Matching a target substitution energy within a set of bromine-doped crystals

The task is to find, among 10 bromine-doped crystals, a crystal with a substitution energy of 1.345 eV within 0.080 eV. We calculate one candidate after another with PBE, using Quantum ESPRESSO.

Earlier calculations give the distance to the site's neighbours of each candidate, as listed below.

| candidate | crystal structure | defect | mean distance to neighbours (Å) |
|---|---|---|---|
| SnS2 | Fd-3m | Br-doped, cell of 24 atoms | 2.925 |
| Mg2TeSe | P-4m2 | Br-doped, cell of 32 atoms | 2.819 |
| ZrHfGe2S2 | P4mm | Br-doped, cell of 24 atoms | 2.848 |
| BaCd2TeC | P3m1 | Br-doped, cell of 30 atoms | 3.403 |
| Hf2S | P6_3/mmc | Br-doped, cell of 24 atoms | 2.754 |
| Zn3Se2S | P3m1 | Br-doped, cell of 24 atoms | 2.702 |
| LaCl3 | P6_3/m | Br-doped, cell of 24 atoms | 3.393 |
| KNbSe2 | P6_3/mmc | Br-doped, −2% biaxial strain in the (0001) plane, cell of 32 atoms | 2.736 |
| CdS | wurtzite | Br-doped, +0.75% biaxial strain in the (0001) plane, cell of 36 atoms | 2.914 |
| MgCdTe2 | P3m1 | Br-doped, cell of 36 atoms | 3.071 |

Earlier results for bromine-doped crystals show that those with a larger distance to the site's neighbours mostly have a lower substitution energy. I use this to guide the choice.

1. The search opens with Br-doped SnS2, which gives -0.196 eV.
2. This is below the target, so we pick a crystal with a smaller distance to the site's neighbours next: Br-doped Zn3Se2S, with a distance to the site's neighbours of 2.702 Å. It gives 1.332 eV.

That is close enough to 1.345 eV, and the search ends with this crystal.